Calculations with PET-OMAD-S in UPET are used to find at which biaxial strain in the (001) plane the density of Fe (fcc) comes to 9.283 g/cm³, within 0.020 g/cm³. Runs could be performed at -0.8, 0, +0.8 and +1.6 % and at no other settings.

To begin with, a run at 0 % gives 9.405 g/cm³.

The value so far was too high. Since stretching a crystal usually lowers its density, the next run moved to +1.6 %, which gave 9.234 g/cm³.

The last two runs, joined by a straight line, point to about +1.14 %. The closest available setting, +0.8 %, gives 9.321 g/cm³.

Between +0.8 % and +1.6 %, which are neighbours among the available settings, the target of 9.283 g/cm³ is crossed, yet both results miss the tolerance. Of these, +0.8 % comes closest at 9.321 g/cm³. Linear interpolation places the target near +1.15 %.